## Adjusting biaxial strain in the (010) plane to reach a target strain normal to the plane in BaBiO3 (C2/m)

Calculations at the PBEsol level in VASP are used here to find at which biaxial strain in the (010) plane the strain normal to the plane of BaBiO3 (C2/m) equals 0.9 %, within 0.2 %. At present, the calculations can be carried out at -2.4, -1.2, +1.2 and +2.4 % only.

The search begins at +1.2 %, which gives -1.0 %. Our value at this stage is too low, and a crystal that is stretched in a plane usually gets thinner across it. The next setting is therefore -2.4 %, with a result of 2.0 %.

From the last two runs, a straight line puts the target at about -1.1 %. Closest to that is -1.2 %, with a result of 1.0 %. Being within the tolerance, this result concludes the search.